The target is a volume per atom of 12.935 Å³, within 0.070 Å³, and the candidates are 10 crystals of space group Fm-3m. Calculations with PBEsol+U in SIESTA are run for one of them at a time. The following table shows the mean atomic mass, which is known for every candidate.

| candidate | mean atomic mass (u) |
|---|---|
| Ba2ZnWO6 | 61.99 |
| Sr2LuFeO6 | 50.20 |
| Cs2KCrF6 | 47.09 |
| SrCaTi2O6 | 31.94 |
| KLaTi2O6 | 36.97 |
| Ba2NiWO6 | 61.32 |
| Ba2TiSnO6 | 53.72 |
| Ba2HfTiO6 | 59.70 |
| Ba2ZrTiO6 | 50.97 |
| Sr2YFeO6 | 41.60 |

Among crystals of space group Fm-3m, a higher mean atomic mass has mostly gone with a larger volume per atom in earlier results. We use this to decide which candidate to try.

Our first choice is SrCaTi2O6. The result is 11.869 Å³. The result falls short of the target. Next comes KLaTi2O6, with a higher mean atomic mass of 36.97 u, and it gives 11.990 Å³. That is too low, so we turn to a crystal with a higher mean atomic mass: Sr2YFeO6, whose mean atomic mass is 41.60 u. It gives 12.896 Å³. This crystal satisfies the requirement, and we can stop after three runs.